For TiC (rock salt), the share of Ti replaced by Nb is varied until the mean nearest-neighbour distance reaches 2.146 Å within 0.004 Å, with each run calculated by PBEsol in VASP 6.6.1. At settings other than 0, 25, 50, 75 and 100 %, no runs could be done.

At 50 %, the first calculation gives 2.185 Å. Because the value is too high and one run gives no direction, a second calculation is done at 25 %. The result is 2.169 Å.

This moved toward the target without reaching it, so we go further to 0 %, which gives 2.147 Å. This meets the target within the tolerance, which ended the search.